Volume per atom across crystals that contain tin: searching for a target value

Out of 9 crystals that contain tin, the goal is one with a volume per atom of 10.27 Å³, within 0.60 Å³. Candidates are calculated one after another with PBE in VASP 6.6.1.

The mean atomic mass is already known for every candidate, as listed below.

```
candidate   structure  mean atomic mass (u)
Ag7Sn5             P1                 112.4
ZnSn2N3        P6/mmm                  57.5
SnPbF          P4/nmm                 115.0
Ga2SnO2          R-3m                  58.0
Sn3Br      Cu3Au type                 109.0
GeSn2O2        I4/mmm                  68.4
Ge3SnO8          Cmmm                  38.7
GeSnP6          Pm-3m                  47.1
SnPb5Se6       P4/mmm                 135.7
```

Among crystals that contain tin, a higher mean atomic mass has mostly gone together with a larger volume per atom in earlier results, and we can use that to pick candidates.

Starting with GeSn2O2, the result is 17.33 Å³.

To bring the value down, the next candidate needs a lower mean atomic mass. That is GeSnP6, with 47.1 u, which gives 17.80 Å³.

That goes against the rule of thumb: GeSnP6 is further from the target, so the mean atomic mass alone doesn't decide it. To bring the value down, the next candidate needs a lower mean atomic mass. That is Ge3SnO8, with 38.7 u, which gives 10.44 Å³.

So this crystal is the one, found after three runs.